Target: bulk modulus of 40.79 GPa, tolerance 5.00 GPa. Candidates: 8 crystals of four elements. Method: PBE. Program: VASP. Calculations are made one candidate at a time. For each candidate, the formation energy from earlier calculations is as follows.

```
candidate,structure,formation energy (eV/atom)
GaIn2As2P,I-4m2,-0.261
MgCd2Te2Se,P3m1,-0.675
CsSnBr2Cl,P4/mmm,-1.370
KHf2BiO6,P4/mmm,-2.638
ScGaBi2O6,R3,-1.930
Mg2ZnCdTe4,Pm,-0.656
BaSrTi2O6,Fm-3m,-3.136
HfGeN2O,Cc,-1.278
```

In earlier results for crystals of four elements, crystals with a higher formation energy mostly had a lower bulk modulus, and this is used to direct the search.

Starting with ScGaBi2O6, the calculation yields a bulk modulus of 97.67 GPa.

Above target. Selecting a higher formation energy: MgCd2Te2Se, formation energy -0.675 eV/atom, result 37.40 GPa.

This is the crystal that was looked for. No further candidates are examined.